One of 10 crystals of three elements is wanted whose density is 3.8 g/cm³ within 0.4 g/cm³. The density comes from PBEsol runs in GPAW 26.7.0, one crystal per run. The candidates and their known mean atomic mass:

```
candidate	structure	mean atomic mass (u)
PbTeO3	P2_1/m	77
Cu2PtRh	P4mm	106
NaAgTe	P4/nmm	86
HfTi3O8	Pm	38
Cu2PtRh	C2/m	106
Cd3Ag3Sn2	Pmm2	112
V2Si3Ge	C2	43
Na6ZnGa2	R-3m	38
MgSiO3	C2/c	20
HfPtSi4	Amm2	81
```

Earlier results for crystals of three elements show that those with a higher mean atomic mass mostly have a higher density. This guides the choice of candidates.

The calculation for Cu2PtRh (C2/m), the first candidate, yields 13.5 g/cm³. Since that is too high, MgSiO3, with a lower mean atomic mass of 20 u, is next. Result: 3.1 g/cm³. Below the target. Next is HfTi3O8, whose mean atomic mass is higher at 38 u, with a result of 3.6 g/cm³. That is the crystal sought. Search complete after three runs.